Which strain along [001] under uniaxial stress gives SrTiO3 (cubic perovskite) a volume per atom of 11.92 Å³, within 0.01 Å³? Calculations with r2SCAN in VASP will tell us. Before guessing, remember that the setting can only be -1, 0, +1 and +2 %, because those are the runs we are able to do.

First we try +2 %, which gives 12.12 Å³. So far the result is too high. We know that stretching a crystal usually gives it more volume. That points us to 0 %, which comes out at 11.99 Å³. A linear estimate from the last two runs points to about -1.1 %. Taking the nearest available setting, -1 %, we get 11.92 Å³. That is within the tolerance, so we stop.

Putting it all together, this table has each run in sequence, first to last.

| strain (%) | volume per atom (Å³) |
|---|---|
| 2 | 12.12 |
| 0 | 11.99 |
| -1 | 11.92 |